Finding the thickness of a film with (100) faces at which Hf3Ge2 (P4/mbm) reaches a target density of states near the Fermi level

Calculations with PBEsol in GPAW determine at which thickness of a film with (100) faces the density of states near the Fermi level of Hf3Ge2 (P4/mbm) reaches 0.864 states/eV per atom within 0.030 states/eV per atom. The accessible settings are limited to 3.5, 7.1, 10.6 and 14.2 Å.

At 7.1 Å, the first run yields 1.111 states/eV per atom.

This is too high, and one run does not show which way to go, so a second run is made at 3.5 Å. It gives 1.388 states/eV per atom.

The last step went the wrong way, so the next run is at 10.6 Å, on the other side. It gives 0.880 states/eV per atom.

The result matches the target of 0.864 states/eV per atom within tolerance, and no further runs are needed.

The runs described above are summarized in the following table, in order of execution.

```
thickness (Å)  DOS within 0.2 eV of the Fermi level (states/eV per atom)
7.1                                                                1.111
3.5                                                                1.388
10.6                                                               0.880
```